**Finding the biaxial strain in its plane that gives Ga2SeS (single layer) a chosen minimum direct gap**

Calculations with r2SCAN in VASP are used to find the biaxial strain in its plane at which Ga2SeS (single layer) has a minimum direct gap of 2.466 eV. A deviation of up to 0.030 eV is accepted. The structures come from an earlier relaxation with PBEsol. Only -2, -1, 0, +1 and +2 % are possible as settings for the runs.

A first run at 0 % gives 2.922 eV. That is too high. One run does not show which way to go, so a second run is made at −2 %. It gives 3.021 eV.

The last step went the wrong way. The next run is on the other side, at +1 %, and gives 2.683 eV. A straight line through the last two runs reaches the target at about +2.9 %. The nearest available setting is +2 %, which gives 2.447 eV. That meets the target within the tolerance, so the search finishes with four runs.